The longitudinal speed of sound of crystals of four elements and the search for a target value

We search 12 crystals of four elements for a longitudinal speed of sound of 6.2 km/s, within 0.1 km/s, and calculate the longitudinal speed of sound for one candidate at a time with r2SCAN in the unnamed code. Each candidate's mean nearest-neighbour distance is known from earlier calculations. The values are as follows.

```
candidate	mean nearest-neighbour distance (Å)
TiTaSi2Ge2 (F222)	2.5732
ZnAlSbSe (R3m)	2.5139
Zr2TaNbN4 (P-6m2)	2.2267
Ta3Mo3CN5 (P2)	2.1921
Al6Cu3PtRu2 (P4/mmm)	2.5733
Sc2AlGaN4 (Cm)	2.1073
Al6CoRh2Ru3 (Cmmm)	2.5435
Ti2Co3PtIr2 (C2/m)	2.6181
Hf2TaC2N (P3m1)	2.2423
Al3CuP2Te2 (P-4m2)	2.4572
HfNbCN (P3m1)	2.2359
SrMnSeO6 (P312)	1.8906
```

Among crystals of four elements, a larger mean nearest-neighbour distance mostly goes with a lower longitudinal speed of sound, according to earlier results. This guides which candidate I pick next.

The first candidate is Al6CoRh2Ru3, and its longitudinal speed of sound is 7.0 km/s.

This is above the target, so we pick a crystal with a larger mean nearest-neighbour distance next: Ti2Co3PtIr2, with a mean nearest-neighbour distance of 2.6181 Å. It gives 5.9 km/s.

A linear estimate from the last two results points to a mean nearest-neighbour distance of about 2.5978 Å. Al6Cu3PtRu2 comes closest among those left, with 2.5733 Å, and gives 5.9 km/s.

To raise the result, we look for a crystal with a smaller mean nearest-neighbour distance. TiTaSi2Ge2, at 2.5732 Å, gives 6.3 km/s.

The result falls within the tolerance, so this is the crystal the search is after.